Calculations with PBEsol in the unnamed plane-wave code are made for one candidate at a time to find which of 12 crystals that contain cadmium has a longitudinal speed of sound of 4.923 km/s to within 0.070 km/s.

The candidates and their volumes per atom, as obtained in earlier calculations, are listed here.

| candidate | structure | volume per atom (Å³) |
|---|---|---|
| Zn4CdTe4Se | Imm2 | 27.9 |
| Cd2SnS3 | P-3m1 | 21.0 |
| CdRe3Ge2 | P6/mmm | 17.7 |
| Be5CdTe6 | P31m | 23.7 |
| Mg2ZnCdSe4 | I-42m | 25.6 |
| Mg2Cd2TeS3 | Pm | 25.9 |
| Cd2Si2AsP3 | C2 | 21.5 |
| AlGa3Cd4As4S4 | R3m | 23.6 |
| MgCdO2 | P-4m2 | 13.9 |
| AlCd2AuSe4 | I-42m | 25.9 |
| CaCdBiF | P4/nmm | 22.1 |
| Cd3SeS2 | P-3m1 | 20.5 |

Guiding rule, from earlier results for crystals that contain cadmium: the volume per atom and the longitudinal speed of sound mostly move in opposite directions, so a larger volume per atom points to a lower longitudinal speed of sound.

Starting with AlGa3Cd4As4S4, the calculated longitudinal speed of sound is 4.605 km/s.

This is too low, so a crystal with a smaller volume per atom is next: CaCdBiF, with 22.1 Å³. It gives 3.167 km/s.

The result for CaCdBiF moved away from the target, against the rule of thumb. Volume per atom is therefore not the only factor. The search continues. Since the result is below target, MgCdO2 is chosen for its smaller volume per atom of 13.9 Å³. It gives 5.444 km/s.

Above target. The next candidate, CdRe3Ge2, has a larger volume per atom of 17.7 Å³ and returns 4.951 km/s.

The search ends here with this crystal. Total: four runs.